## Biaxial strain in the (0001) plane and the mean nearest-neighbour distance of In7AsP6 (R3m)

At which biaxial strain in the (0001) plane does the mean nearest-neighbour distance of In7AsP6 (R3m) reach 2.5879 Å, within 0.0006 Å? Calculations with GFN1-xTB in tblite answer this. Only the settings -0.8, 0, +0.8 and +1.6 % are available for runs.

The search begins at 0 %, with a result of 2.5857 Å. The value so far is too low. It is known that stretching a crystal usually moves its atoms apart. The next run therefore used +1.6 % and gave 2.5903 Å.

A straight line through the last two runs reaches the target at about +0.77 %. The nearest available setting is +0.8 %. It gives 2.5882 Å. This is close enough to the target of 2.5879 Å. The search stops here.